Which of 10 crystals of space group Cm has a density of 4.86 g/cm³, within 0.10 g/cm³? Calculations in MACE 0.3.16 with MACE-MPA-0+D3(BJ) answer this, one candidate after another.

For every candidate, the mean atomic mass is known beforehand. The following table gives it.

| candidate | mean atomic mass (u) |
|---|---|
| MnCdSe2 | 81 |
| Zn5CdSe2S4 | 60 |
| Ga3In3Sb4As2 | 99 |
| BiSb3Se6 | 105 |
| NaLiY2S4 | 42 |
| Hf4Se5S3 | 100 |
| ZrHf2Se4S2 | 92 |
| Y4S5O | 53 |
| Ga2TeSe | 87 |
| Al3In3As2P4 | 58 |

Within crystals of space group Cm, crystals with a higher mean atomic mass mostly show a higher density. This comes from earlier results. It guides which candidate we try.

The search begins with Hf4Se5S3, which gives 7.25 g/cm³.

This is above the target. A lower mean atomic mass should help. Y4S5O has a mean atomic mass of 53 u, and its result is 4.10 g/cm³.

A linear estimate suggests a mean atomic mass of about 64 u. No remaining candidate is closer to this than Zn5CdSe2S4, at 60 u. The calculation gives 4.69 g/cm³.

This is below the target. A higher mean atomic mass should help. MnCdSe2 has a mean atomic mass of 81 u, and its result is 5.01 g/cm³.

The closest result of the search was 5.01 g/cm³, found for MnCdSe2. By the guiding rule and the values obtained, the wanted mean atomic mass lies between 60 u and 81 u. None of the untried candidates reaches that range. The search ends at this point.